Fe (hcp): finding the biaxial strain in the (0001) plane that gives a target density

The question addressed by these optB88-vdW calculations in SIESTA is at which biaxial strain in the (0001) plane the density of Fe (hcp) equals 8.937 g/cm³, within a tolerance of 0.010 g/cm³. Only the settings 0, +0.5, +1 and +1.5 % were available for the runs.

A first calculation at 0 % returns 9.136 g/cm³. At this point the result is too high. It is known that stretching a crystal usually lowers its density. This points the search toward +1 %, where the value is 9.000 g/cm³. According to a straight line through the previous two runs, the target lies at about +1.46 %. At +1.5 %, the setting closest to this, the calculation gives 8.933 g/cm³. The result lies within the tolerance, and the search is complete after three runs.